## Finding the share of Se replaced by N that gives ScSe (rock salt) a target maximum zone-centre vibration frequency

At which share of Se replaced by N does the maximum zone-centre vibration frequency of ScSe (rock salt) reach 397 cm⁻¹, within 40 cm⁻¹? Calculations with PET-OMAD-S in UPET answer this. Only the settings 0, 25, 75 and 100 % are available for runs.

The first run, at 25 %, gives 328 cm⁻¹. This is too low, and one run does not show which way to go, so a second run is made at 100 %. It gives 546 cm⁻¹. Since the results at 25 % and 100 % bracket the target, 75 % is tried next and gives 521 cm⁻¹. Neither of the neighbouring settings 25 % and 75 % gives a result within the tolerance, although 397 cm⁻¹ lies between their results. The nearer result is that of 25 %, 328 cm⁻¹. The target would be reached at about 43 % on a straight line between them.